We're looking among 11 films with (110) faces that contain oxygen for one with an ionisation energy of 6.95 eV, give or take 0.20 eV. Each candidate is calculated with r2SCAN in VASP, one after the other. One thing to keep in mind: the structures were relaxed beforehand with a different method, PBEsol. We can start from what earlier calculations tell us, namely the band gap of each candidate:

| candidate | crystal structure | film | band gap (eV) |
|---|---|---|---|
| KTi2AlO6(110) | Amm2 | 6.4 Å | 0.7 |
| SiGeO4(110) | I4_1md | 4.3 Å | 3.7 |
| HfSiO4(110) | I4_1/amd | 9.3 Å | 5.1 |
| MgO(110) | rock salt | 14.9 Å | 2.7 |
| TiO2(110) | I4_1/amd | 6.7 Å | 2.6 |
| SrO(110) | rock salt | 7.2 Å | 2.3 |
| CdO(110) | – | 9 Å, Cd at the surface | 0.8 |
| Mg2Cd3O5(110) | – | 9 Å, Mg at the surface | 1.3 |
| NbGaO4(110) | C2/m | 7.2 Å | 4.0 |
| SiO2(110) | – | 12 Å, O at the surface | 4.7 |
| Ta2O5(110) | Cmmm | 11.1 Å | 2.8 |

We can lean on what is known for films with (110) faces that contain oxygen. There, those with a larger band gap have mostly shown a higher ionisation energy, and this guides the choice.

1. Let's begin with SiO2(110). Its ionisation energy is 8.35 eV.
2. The result is above the target, so we pick a crystal with a smaller band gap, namely SiGeO4(110) at 3.7 eV, and get 9.09 eV.
3. The rule of thumb doesn't hold for SiGeO4(110): the result got further from the target, so other things matter besides the band gap. Since that's too high, we look for a smaller band gap. For SrO(110) the band gap is 2.3 eV, and the result is 3.29 eV.
4. Fitting a straight line through the last two results gives a band gap near 3.2 eV. We pick Ta2O5(110), at 2.8 eV, the nearest one left, and get 6.81 eV.

Since the result is within the tolerance of the target value, this is the crystal we wanted.